Here there are 12 crystals that contain lithium, and the goal is the one whose mean nearest-neighbour distance comes to 2.624 Å, within 0.030 Å. Each candidate is calculated separately with CHGNet 0.3.0, using the chgnet package.

The table below gives the mean atomic mass, which we already have for each candidate.

```json
[
  {"candidate": "Li2MnF6", "structure": "P-31c", "mean atomic mass (u)": 20.31},
  {"candidate": "LiAl2Rh", "structure": "Heusler", "mean atomic mass (u)": 40.95},
  {"candidate": "LiSiNO", "structure": "Pca2_1", "mean atomic mass (u)": 16.26},
  {"candidate": "LiFeAsO4", "structure": "Pnma", "mean atomic mass (u)": 28.81},
  {"candidate": "LiV2O5", "structure": "Pnma", "mean atomic mass (u)": 23.60},
  {"candidate": "LiAlTe2", "structure": "I-42d", "mean atomic mass (u)": 72.28},
  {"candidate": "Li4ZnIn2Co", "structure": "R3m", "mean atomic mass (u)": 47.71},
  {"candidate": "Li2Zn2AsP", "structure": "R3m", "mean atomic mass (u)": 41.76},
  {"candidate": "LiTaO3", "structure": "R-3c", "mean atomic mass (u)": 47.18},
  {"candidate": "Li2O", "structure": "antifluorite", "mean atomic mass (u)": 9.96},
  {"candidate": "Li2TiO3", "structure": "C2/c", "mean atomic mass (u)": 18.29},
  {"candidate": "Li6Br3N", "structure": "I4/m", "mean atomic mass (u)": 29.54}
]
```

Among earlier results for crystals that contain lithium, those with a higher mean atomic mass mostly have a larger mean nearest-neighbour distance, so that is what guides the choice here. Beginning with Li2O, we get a mean nearest-neighbour distance of 2.013 Å. We're below the target, so we pick LiAl2Rh, whose mean atomic mass of 40.95 u is higher. That gives 2.609 Å. That matches the target of 2.624 Å, so this is the crystal the search was after.